Among 17 crystals of space group R-3, one is sought whose mean nearest-neighbour distance lies within 0.04 Å of 2.85 Å. Candidates are calculated one after the other, using PET-OMat-S in UPET. For all candidates, the mean atomic mass is known in advance. It is listed here.

\begin{tabular}{lr}
\hline
candidate & mean atomic mass (u) \\
\hline
Li2NbAsO6 & 28 \\
Li2MoGeO6 & 28 \\
Cs8BaPbBr12 & 108 \\
Y3Pd4 & 99 \\
TiFeO3 & 30 \\
Ba2TaAsS6 & 72 \\
ZnSiCl6 & 38 \\
YScB2O6 & 25 \\
AlCoO3 & 27 \\
NdMo6S8 & 65 \\
ZnPtF6 & 47 \\
Cu2IrReN6 & 59 \\
Ga2S3 & 47 \\
Y3Au4 & 151 \\
Y2MnAlO6 & 36 \\
Mn3RuTe8 & 107 \\
La3Rh2 & 125 \\
\hline
\end{tabular}

For crystals of space group R-3, the mean atomic mass and the mean nearest-neighbour distance mostly rise together. Earlier results show this. The choice of the next candidate follows it.

The search starts with YScB2O6. The result is 1.55 Å. Too low. La3Rh2 is chosen next for its higher mean atomic mass of 125 u. The result is 2.93 Å. The last two points, joined by a straight line, reach the target near a mean atomic mass of 119 u. Cs8BaPbBr12 is the nearest candidate left (108 u). It gives 3.35 Å. Cs8BaPbBr12 did not behave as the rule of thumb expects. Its result went further from the target. So the mean atomic mass alone does not decide. To bring the value down, I pick NdMo6S8, with a lower mean atomic mass (65 u), and get 2.44 Å. Linear estimate from the last two results: mean atomic mass of about 84 u. Nearest remaining candidate: Ba2TaAsS6, at 72 u. Result: 2.60 Å. This is too low. A crystal with a higher mean atomic mass is next: Y3Pd4, with 99 u. It gives 2.87 Å. This crystal is the match. The search took six runs.